Task: find which of 8 crystals of space group Pnma has a mean nearest-neighbour distance of 1.155 Å, within 0.050 Å. The mean nearest-neighbour distance is calculated for one candidate at a time, with r2SCAN+D4 in the unnamed plane-wave code.

The mean atomic mass of each candidate is already known:

| candidate | mean atomic mass (u) |
|---|---|
| Sr3SiO | 61.39 |
| BiSbSe3 | 113.53 |
| SrZnO2 | 46.25 |
| H4CSN2 | 9.51 |
| Sb2S3 | 67.94 |
| CaH2 | 14.03 |
| SeC2S2N2 | 27.88 |
| BiSI | 122.65 |

Guide for the choice: among crystals of space group Pnma, a higher mean atomic mass has mostly come with a larger mean nearest-neighbour distance in earlier results.

We start with BiSbSe3. Result: 2.704 Å. Too high, so we look for a lower mean atomic mass. H4CSN2 has 9.51 u. It gives 1.141 Å. This is the crystal that was looked for. The search ends after two runs.